### Screening films with (110) faces by their ionisation energy

Our task is to find a crystal. It should have an ionisation energy of 4.97 eV, within 0.10 eV. The candidates are 13 films with (110) faces, and we calculate them one by one with HSE06@PBE in GPAW. The structures used here were not relaxed with the same method. They were relaxed beforehand with PBE. We already know the band gap for every candidate from earlier calculations. Here they are.

```
candidate       crystal structure                     film  band gap (eV)
LiInTe2(110)                I-42d                    4.6 Å           2.37
NaAlAsI(110)                 Fmmm                   11.7 Å           1.29
Cd5Te3Se2(110)                  –  12 Å, Se at the surface           1.57
HfGeTe4(110)               Cmc2_1                   11.5 Å           0.96
SiS2(110)                       –   10 Å, S at the surface           3.57
LiAgF2(110)                 I-42d                    7.3 Å           3.79
RbAu(110)               CsCl type                   14.8 Å           0.97
K2SiF6(110)                 Fm-3m                    8.8 Å           8.76
YNbO4(110)                   C2/c                   14.4 Å           5.49
Si3GeC2(110)               C222_1                    9.1 Å           1.01
GaInN2(110)                 I-42d                    5.1 Å           1.49
KCl(110)                CsCl type                    8.1 Å           5.36
MgTe(110)             zinc blende                    9.2 Å           3.30
```

The band gap is a good guide here. For films with (110) faces, earlier results show that a larger band gap mostly means a higher ionisation energy. We choose candidates with this in mind.

The search starts at SiS2(110). There the ionisation energy is 7.52 eV. The target is lower than this. We move to a crystal with a smaller band gap. That is HfGeTe4(110), at 0.96 eV. The result is 5.06 eV. Here we have found the crystal we were looking for. No more candidates need checking.